Using SIESTA 5.4.2 with AM05, I searched for the strain along [110] under uniaxial stress at which the volume per atom of TaMoC2 (P4/mmm) comes to 10.467 Å³, within 0.010 Å³. For this check, the available settings are -2, -1, 0, +1 and +2 %, so the answer has to come from one of those.

Run 1 at -2 % comes out at 10.404 Å³. The value so far is too low. Since stretching a crystal usually gives it more volume, the next run goes to 0 %, which gives 10.543 Å³. A linear estimate gives about -1.1 %. The closest available setting is -1 %, with 10.472 Å³. That meets the target of 10.467 Å³ within the tolerance. The search is finished.

All runs described above are collected in the table below, in run order.

\begin{tabular}{lr}
\hline
strain (\%) & volume per atom (Å³) \\
\hline
-2 & 10.404 \\
0 & 10.543 \\
-1 & 10.472 \\
\hline
\end{tabular}